Density of TaVN2 (P-6) as a function of pressure

Target: a density of 10.39 g/cm³ ± 0.01 g/cm³ for TaVN2 (P-6). Parameter varied: pressure. Method: PBE, Quantum ESPRESSO 7.5. Only the settings 0, 1.5, 3, 4.5 and 6 GPa are available for the calculations.

At 4.5 GPa the first result is 10.44 g/cm³. The current result is too high. It is known that pressure raises the density, so the search moves to 1.5 GPa, where the value is 10.33 g/cm³. Drawing a straight line through the two latest results puts the target near 3.1 GPa, so the next run is at 3 GPa. It gives 10.39 g/cm³. That lies within the tolerance, and no further runs are needed.